## Screening of crystals of space group P-3m1 for maximum atomic spin moment

This memo describes a search among 10 crystals of space group P-3m1 for one with a maximum atomic spin moment of 1.51 μB, within 0.10 μB. Candidates are calculated one by one with LDA in SIESTA 5.4.2. Prior to these calculations, all structures were relaxed with PBE. The table below lists the density of states near the Fermi level of each candidate, as known from earlier calculations.

```
candidate   DOS within 0.2 eV of the Fermi level (states/eV per atom)
MnCo2RuSi2                                                      0.566
NiPd                                                            2.052
VCuS2                                                           1.023
CoAg                                                            0.646
MnCo2RuGe2                                                      0.520
Ni2CuO3                                                         0.683
MnCo2RuPb2                                                      0.585
MnNi2O3                                                         0.935
MnCo2RuSn2                                                      0.498
Co2Ru3                                                          1.583
```

Among crystals of space group P-3m1, a higher density of states near the Fermi level has in earlier results mostly gone with a smaller maximum atomic spin moment. The choice of candidates is guided accordingly.

Starting with MnCo2RuPb2, the calculation yields a maximum atomic spin moment of 3.34 μB. To lower the result, the next crystal has a higher density of states near the Fermi level: Co2Ru3, at 1.583 states/eV per atom. Its calculation gives 0.65 μB. The result lies below the target, so VCuS2 is taken next because of its lower density of states near the Fermi level of 1.023 states/eV per atom. It gives 1.77 μB. The search is closed without a match. Based on the results obtained and the rule used to guide the search, the desired crystal should have a density of states near the Fermi level between 1.023 states/eV per atom and 1.583 states/eV per atom, but none of the remaining candidates falls in that range. The closest result was that of VCuS2, at 1.77 μB.